Among 11 crystals of space group Cm, I looked for one with a band gap of 1.2 eV (within 0.1 eV), calculating the candidates one after another with PBE in GPAW. The geometries used here come from an earlier relaxation with PBEsol. The mean atomic mass, known beforehand for all candidates, is given in the table below.

| candidate | mean atomic mass (u) |
|---|---|
| Al3B3AsN5 | 22 |
| CoNiGeS4 | 45 |
| Si2Ge2SnPb | 88 |
| SnSeS | 77 |
| ZrHf5AlGaN2 | 111 |
| Al3GaInAs5 | 64 |
| AlIn3N4 | 53 |
| MgZn5O6 | 37 |
| SiSnPbC | 92 |
| Cd3TeSe2 | 104 |
| MnCdSeS | 70 |

In earlier results for crystals of space group Cm, those with a higher mean atomic mass have mostly had a smaller band gap, and this guides the choice here.

Si2Ge2SnPb was calculated first and gives a band gap of 0.0 eV.

The result is too low, so a crystal whose mean atomic mass is lower comes next. That is Al3B3AsN5 (22 u), which gives 1.1 eV.

This crystal fits the requirement, so no further candidates need to be checked.